Finding a target band gap among crystals of two elements

There are 14 crystals of two elements to choose from, and the goal is a band gap of 4.6 eV within 0.2 eV. Candidates are calculated in turn with LDA in SIESTA 5.4.2. Before these calculations, the structures had been relaxed with HSE06. For each candidate the mean atomic mass is already available, as listed here.

```
candidate  structure  mean atomic mass (u)
K2S3          Cmc2_1                  34.9
Si3N4           P31c                  20.0
ZnS             P3m1                  48.7
ZnTe        wurtzite                  96.5
MoO2        fluorite                  42.6
ZrO2          P2_1/c                  41.1
CdSe          P6_222                  95.7
ZnSe          P6_222                  72.2
CdS             P3m1                  72.2
SrO2            Cmcm                  39.9
ZrO2          Pca2_1                  41.1
HfO2        P4_2/nmc                  70.2
MgS             P3m1                  28.2
ZnS         wurtzite                  48.7
```

The choice follows a trend seen in earlier results for crystals of two elements: those with a higher mean atomic mass mostly have a smaller band gap. The first candidate is ZrO2 (P2_1/c), with a band gap of 3.5 eV. Too low. The next candidate is MgS, whose mean atomic mass is lower at 28.2 u, and it gives 3.3 eV. The result for MgS moved away from the target, against the rule of thumb, so the mean atomic mass is not all that matters here. The search goes on. Since the value falls short, a candidate with a lower mean atomic mass comes next. That is Si3N4 (20.0 u), which gives 4.5 eV. That result is within the tolerance of the target, so this is the crystal the search was after.